# Finding the biaxial strain in the (001) plane at which HfNbGe4 (F222) reaches a target density

Calculations with PBE in CP2K are used to find the biaxial strain in the (001) plane at which the density of HfNbGe4 (F222) equals 8.718 g/cm³ to within 0.040 g/cm³. Within this work, runs are possible at -3, -1.5, 0, +1.5 and +3 % and at no other settings.

Starting at 0 %, the calculation gives 8.927 g/cm³.

It is known that stretching a crystal usually lowers its density. With the present value too high, the next run therefore uses +3 %, which yields 8.522 g/cm³.

From a straight line through the last two points, about +1.5 % should reach the target. Running at the nearest setting, +1.5 %, gives 8.728 g/cm³.

The tolerance is satisfied at this point, which concludes the search.

For reference, every run discussed in this section is collected in the following table in chronological order.

| strain (%) | density (g/cm³) |
|---|---|
| 0 | 8.927 |
| 3 | 8.522 |
| 1.5 | 8.728 |